The aim was to find the biaxial strain in the (0001) plane for which the mean nearest-neighbour distance of VWSe2S2 (P3m1) equals 2.4060 Å to within 0.0010 Å. To this end, PBE+D3(BJ) calculations were run with VASP. The accessible settings are restricted to -2, -1, 0, +1 and +2 %, and no runs are possible at any other value.

Initially, −2 % was used, and 2.4031 Å was obtained.
So far the result is too low. It is known that stretching a crystal usually moves its atoms apart. Accordingly, −1 % is chosen as the next setting, and 2.4099 Å is obtained.
The target of 2.4060 Å is bracketed by the results for −2 % and −1 %, two neighbouring settings, yet it is not met within the tolerance by either. Of the two, −2 % comes closest, with 2.4031 Å. If a straight line is drawn between the results, the target is reached at about −1.6 %.